This section reports on a search for the thickness of a film with (100) faces at which ZrHfAl6 (I4mm) attains a mean nearest-neighbour distance of 2.8236 Å, with a tolerance of 0.0010 Å. All runs use PET-OMat-S in UPET. The runs are restricted to 4, 6, 8 and 9.9 Å, and no other settings are available.

The initial run was made at 9.9 Å and produced 2.8267 Å.

The first run used the setting at one end of the range, and its value came out too high. That leaves only the settings on one side, so 8 Å is tried next. It gives 2.8240 Å.

The search is therefore complete, having required two runs in total.